The goal here is to find, among 12 films with (100) faces, a crystal with a work function of 4.06 eV, within 0.05 eV. Each candidate is calculated separately with PBE in GPAW. From earlier calculations, the candidates have the following values of mean nearest-neighbour distance.

```
candidate       crystal structure                     film  mean nearest-neighbour distance (Å)
AgTe2Se(100)               I4/mmm                    5.8 Å                               2.7274
In2BiSb(100)                    –  10 Å, Sb at the surface                               3.0944
TaWSi2Ge2(100)               C2/m                   12.3 Å                               2.6433
TiAl4Cu(100)               P4/nmm                    6.0 Å                               2.5319
RuTe2(100)                   Pnnm                   10.7 Å                               2.5862
TiAl4(100)                   C2/m                   10.8 Å                               2.7275
Al5Bi2Sb3(100)                  –  14 Å, Bi at the surface                               2.8636
Nb2GeSe(100)                 Imm2                    3.4 Å                               2.5763
Si2GeSnC2(100)              I-4m2                    5.3 Å                               2.0328
VO2(100)                   rutile                   11.5 Å                               1.8623
CuS2(100)                    Pnnm                   11.8 Å                               2.1552
Na2Au3(100)                  Immm                    4.8 Å                               2.8652
```

We can narrow the search with a trend seen in earlier results for films with (100) faces: those with a larger mean nearest-neighbour distance mostly have a smaller work function. We begin with Na2Au3(100). Its work function comes out as 4.46 eV. Too high. The next choice is In2BiSb(100), with a larger mean nearest-neighbour distance of 3.0944 Å, and it yields 4.06 eV. With a result this close to 4.06 eV, this crystal is the answer, found after two runs.